We look for the pressure that gives Sr2NbBiO6 (I4/m) a lattice parameter a of 5.8244 Å, to within 0.0090 Å. Each run is a PBEsol calculation in VASP. The choice of settings is fixed. Calculations can be done at 0, 2.5, 5 and 7.5 GPa, and at no other values.

The first run, at 0 GPa, gives 5.8445 Å. Our value is too high. Because pressure usually shortens the lattice parameters, the search moves toward 2.5 GPa. That run gives 5.8010 Å. No setting meets the tolerance. The target of 5.8244 Å lies between the results for 0 GPa and 2.5 GPa, which are neighbours. Neither is close enough. The closest is 0 GPa, with 5.8445 Å. A straight line between the two results reaches the target at about 1.2 GPa.